Using LDA in GPAW, I searched for the biaxial strain in the (0001) plane at which W2Te2SeS (P3m1) has an in-plane stress of -3.071 GPa, within 0.700 GPa. Only the settings -3, -1.5, +1.5 and +3 % are open to calculation here.

My first run was at -3 %, and the result is -7.492 GPa.
So far the value is too low. Since more stretching needs more tensile stress, I moved to +1.5 %, which gives 3.114 GPa.
The linear estimate from the last two runs is about -1.1 %. I used -1.5 %, the nearest setting available, and it gives -3.506 GPa.
This is within the tolerance, so I ended the search here.